## Selecting from crystals of space group Cmc2_1 by longitudinal speed of sound

Among 13 crystals of space group Cmc2_1, one with a longitudinal speed of sound of 3.18 km/s, within 0.20 km/s, is sought. The longitudinal speed of sound is obtained with PET-OMat-S in UPET, one candidate per run. The mean atomic mass is already known for every candidate and is listed below.

<table>
<tr><th>candidate</th><th>mean atomic mass (u)</th></tr>
<tr><td>Al3As2P</td><td>43.63</td></tr>
<tr><td>Al2InAs3</td><td>65.59</td></tr>
<tr><td>Al2InN3</td><td>35.13</td></tr>
<tr><td>Ba2PbP2</td><td>108.76</td></tr>
<tr><td>Al2InP3</td><td>43.62</td></tr>
<tr><td>Ag2SiTe3</td><td>104.44</td></tr>
<tr><td>Pd3PtGe4</td><td>100.61</td></tr>
<tr><td>Na6ZnSe2S2</td><td>38.67</td></tr>
<tr><td>Al3PN2</td><td>23.32</td></tr>
<tr><td>CrMo2N3</td><td>47.65</td></tr>
<tr><td>Li2La2GaSi2</td><td>59.66</td></tr>
<tr><td>MgCd2Se2S</td><td>73.19</td></tr>
<tr><td>Pd3PtSi4</td><td>78.34</td></tr>
</table>

The candidates are crystals of space group Cmc2_1. For such crystals of space group Cmc2_1, earlier results link a higher mean atomic mass with a lower longitudinal speed of sound in most cases. The choice relies on this link.

Starting with Al2InN3, the result is 7.89 km/s.

The value exceeds the target, so the search moves to a higher mean atomic mass. Pd3PtGe4, at 100.61 u, gives 4.32 km/s.

Since the value is above the target, a crystal with a higher mean atomic mass is chosen next. This is Ba2PbP2 (108.76 u), which gives 3.01 km/s.

This crystal is the one that was looked for, and the search ends here.